Goal: a volume per atom of 26.188 Å³ for PbS (rock salt), within 0.040 Å³, by choice of share of Pb replaced by Sr. The runs are done with PET-OMAD-S in UPET. The calculations can be set up for the following settings and no others: 0, 25, 50, 75 and 100 %.

At 25 %, the first calculation yields 25.959 Å³.
Since the value is too low and the direction is unknown, we try 0 %. This gives 25.736 Å³.
A straight line through the last two runs reaches the target at about 51 %. The nearest available setting is 50 %, which gives 26.198 Å³.
This meets the target of 26.188 Å³ within the tolerance, and the search stops.